In this exercise, the biaxial strain in the (001) plane is varied until the minimum direct gap of MgO (rock salt) equals 6.856 eV within 0.020 eV. The values are calculated with G0W0@PBE using VASP. It should be mentioned that the crystal structures had been relaxed with PBE before these values were calculated. The admissible settings for a run are -1.6, -0.8, 0, +0.8 and +1.6 %. No other values can be treated.

We begin at -0.8 %, which yields 6.941 eV. The value exceeds the target, but one run does not tell us which way to proceed. We therefore try 0 %, which gives 6.847 eV. This agrees with the target within the tolerance, and the search concludes.